**Finding the strain along [001] under uniaxial stress that gives Ba2TiSnO6 (P4/mmm) the wanted band gap**

We want to find the strain along [001] under uniaxial stress at which Ba2TiSnO6 (P4/mmm) has a band gap of 2.459 eV, within 0.008 eV. The runs are done with PBEsol in GPAW. We did not relax the structures again, since they had already been relaxed with r2SCAN. Keep in mind that calculations are available only at -2.4, -1.2, 0, +1.2 and +2.4 %, so the answer has to be one of these settings.

Starting at 0 %, we find 2.421 eV. This is too low, and one run does not tell us which way to go. A second run at +2.4 % gives 2.340 eV.

From the last two runs, a linear estimate gives roughly -1.1 %. The closest available choice is -1.2 %, where we find 2.458 eV. That is close enough to the target of 2.459 eV, and the search ends after three runs.